This memo records a search among 10 crystals that contain rhodium for a formation energy of -0.4941 eV/atom within 0.0300 eV/atom, calculating one candidate at a time with PBE in ABINIT.

For each candidate, volume per atom is already available from earlier calculations:

| candidate | structure | volume per atom (Å³) |
|---|---|---|
| BaRh2B2 | I4/mmm | 17.65 |
| TaCo2Rh | P4/mmm | 12.99 |
| TaRh2Ir | P4/mmm | 14.85 |
| Al3Ni2Rh | P4/mmm | 12.62 |
| Al3Co2Rh | P4/mmm | 12.27 |
| Al3RhIr2 | P4/mmm | 13.63 |
| NaLi2Rh3O6 | C2/m | 10.27 |
| TiZnRh2 | Heusler | 14.19 |
| Al4Pt3Rh | R3 | 14.66 |
| Na2LiRh3O6 | C2/m | 10.77 |

The choice of candidate follows a trend seen in earlier results for crystals that contain rhodium. There, a larger volume per atom mostly comes with a higher formation energy.

Candidate 1: Al3Ni2Rh. Result: -0.7907 eV/atom. The result is below the target, so the next candidate has a larger volume per atom: TaRh2Ir, at 14.85 Å³. It gives -0.6365 eV/atom. By a linear estimate from the last two results, the target lies at a volume per atom near 16.91 Å³. BaRh2B2, at 17.65 Å³, is the closest remaining candidate and gives -0.4876 eV/atom. This is the crystal sought, and the search ends.